The goal is the biaxial strain in the (111) plane at which Li3ClO (Pm-3m) has a minimum direct gap of 4.668 eV, to within 0.004 eV. Each run uses PBEsol in VASP. The choice of setting is limited to 0, +0.75, +1.5 and +2.25 %.

Start at 0 %. This gives 4.747 eV. The value from the first run is too high. That run used an extreme setting, so every remaining setting lies on one side. We try +0.75 % next and get 4.724 eV. A straight line through the last two runs reaches the target near +2.58 %. The nearest available setting is +2.25 %, which gives 4.667 eV. This meets the target, 4.668 eV, within the tolerance. The search took three runs.